## Strain along [100] under uniaxial stress required for a target minimum direct gap in Hg6Si2O7 (C2/m)

The task is to find the strain along [100] under uniaxial stress at which the minimum direct gap of Hg6Si2O7 (C2/m) reaches 1.609 eV, within 0.010 eV. This is determined by calculations with PBE+D3(BJ) in Quantum ESPRESSO. Only the settings -1.6, -0.8, 0, +0.8 and +1.6 % can be run.

Run 1 at -1.6 % gives 1.655 eV. The first run used a setting at one end of the range, and its result was too high. Only settings on one side of it remain, so 0 % is run next. It gives 1.554 eV. A straight line through the last two runs reaches the target at about -0.87 %. The nearest available setting is -0.8 %, which gives 1.607 eV. This meets the target of 1.609 eV within the tolerance, and the search stops here.